Aim: find which of 11 films with (110) faces has an ionisation energy of 4.7 eV, within 0.2 eV. The ionisation energy is calculated with r2SCAN in the unnamed plane-wave code, one candidate at a time.

Known values of mean nearest-neighbour distance from earlier calculations are given in the table for each candidate.

| candidate | crystal structure | film | mean nearest-neighbour distance (Å) |
|---|---|---|---|
| ZnCdO2(110) | P4/mmm | 6.9 Å | 2.1602 |
| NbN(110) | I4_1md | 13.4 Å | 2.1690 |
| IrO2(110) | Pa-3 | 3.4 Å | 1.8926 |
| Sr2ZnAsP(110) | Cmc2_1 | 4.1 Å | 2.5768 |
| BSbO4(110) | I4_1/amd | 4.4 Å | 1.5999 |
| AlGaInP3(110) | C222_1 | 15.9 Å | 2.3779 |
| AlWO4(110) | C2/m | 14.5 Å | 1.8700 |
| Bi2SeO6(110) | Ccce | 5.3 Å | 1.8633 |
| NbBiO4(110) | Cmc2_1 | 7.6 Å | 1.9719 |
| Mg2Ge(110) | antifluorite | 6.7 Å | 2.7170 |
| CuP2(110) | P2_1/c | 3.5 Å | 2.2262 |

Earlier data on films with (110) faces: mean nearest-neighbour distance and ionisation energy mostly move in opposite directions. So a larger mean nearest-neighbour distance points to a lower ionisation energy. This guides the selection. Run 1 is for NbN(110). It gives 2.9 eV. The result is too low. Next is a crystal with a smaller mean nearest-neighbour distance: Bi2SeO6(110), with 1.8633 Å. It gives 6.6 eV. A linear estimate places the target near a mean nearest-neighbour distance of 2.0203 Å. The next candidate is NbBiO4(110) (1.9719 Å), the closest of those remaining, with a result of 7.0 eV. The result of NbBiO4(110) contradicts the rule of thumb. It lies further from the target. The mean nearest-neighbour distance is not the only factor. The search goes on. Being above the target, this points to a crystal with a larger mean nearest-neighbour distance, and ZnCdO2(110), at 2.1602 Å, yields 4.7 eV. This crystal meets the target. The search is complete.